I look for the strain along [001] under uniaxial stress that gives MnCoNi6 (P4/mmm) a uniaxial stress of 4.974 GPa, within 0.500 GPa. Method: PBE, run in VASP. My choice is limited to -3, -1.5, +1.5 and +3 %.

At -3 % the result is -4.495 GPa. So far the result is too low. I know that more stretching needs more tensile stress. That points to -1.5 %, and there I got -2.286 GPa. A linear estimate gives about +3.4 %. I take +3 %, the nearest setting, and get 4.767 GPa. This result is within the tolerance, so no further runs are needed.